Which of 12 films with (110) faces has an ionisation energy of 7.330 eV, within 0.200 eV? To answer this, the ionisation energy was calculated one candidate at a time using PBE in Quantum ESPRESSO.

The mean nearest-neighbour distance of each candidate is already known from earlier calculations and is listed in the table below.

```
candidate,crystal structure,film,mean nearest-neighbour distance (Å)
ZrHfO4(110),I4_1/a,7.2 Å,2.02
CaO(110),rock salt,5.1 Å,2.34
CdF2(110),fluorite,5.8 Å,2.32
Sr2SeS(110),P4/mmm,6.2 Å,3.01
Ba2ZnMoO6(110),Fm-3m,11.6 Å,2.10
AlSb(110),zinc blende,4.4 Å,2.64
RbAu(110),CsCl type,11.9 Å,3.57
SiCO4(110),C222_1,4.5 Å,1.44
HgTe(110),zinc blende,4.7 Å,2.80
In2PN(110),–,"8 Å, N at the surface",2.29
AlAs(110),zinc blende,8.1 Å,2.46
Cd2As2O7(110),C2/m,5.6 Å,1.82
```

Since earlier results for films with (110) faces show that a larger mean nearest-neighbour distance generally comes with a lower ionisation energy, this was used as a guide in the search. Starting with SiCO4(110), the ionisation energy comes out as 8.542 eV. Because the last result is too high, Cd2As2O7(110) was taken next, as its mean nearest-neighbour distance of 1.82 Å is larger, and the calculation gives 7.411 eV. This meets the target of 7.330 eV within the tolerance, so the search ends with this crystal after two runs.